For LiTaO3 (R3c), we look for the biaxial strain in the (0001) plane that brings the band gap to 3.662 eV, to within 0.006 eV, using PBEsol calculations in Quantum ESPRESSO 7.5. Runs can be done only at -1.2, 0, +1.2 and +2.4 %, and at no other settings.

Run one is at 0 % and comes out at 3.752 eV. The value is too high so far. One run is not enough to tell which direction helps, so we try +1.2 % next, which gives 3.709 eV. By a linear estimate from the last two points, the target sits at about +2.5 %. The run at +2.4 %, the closest available, gives 3.660 eV. Close enough to 3.662 eV, so no further runs are needed.

The table that follows gathers the runs described above, listed in the order they were made.

```json
[
  {"strain (%)": 0, "band gap (eV)": 3.752},
  {"strain (%)": 1.2, "band gap (eV)": 3.709},
  {"strain (%)": 2.4, "band gap (eV)": 3.660}
]
```